We look for the pressure at which Li2CuBi (Heusler) has a volume per atom of 15.56 Å³, within 0.20 Å³, and run WC calculations in GPAW to find it. The workflow accepts only 0, 4, 8, 12 and 16 GPa as settings, so the answer has to come from this list.

The first run, at 0 GPa, gives 16.75 Å³. So far the result is too high. We know that pressure lowers the volume per atom, so the next run uses 4 GPa and gives 15.53 Å³.

This lies within the tolerance, so the search stops here after two runs. An interpolation between the runs gives about 3.90 GPa for exactly 15.56 Å³.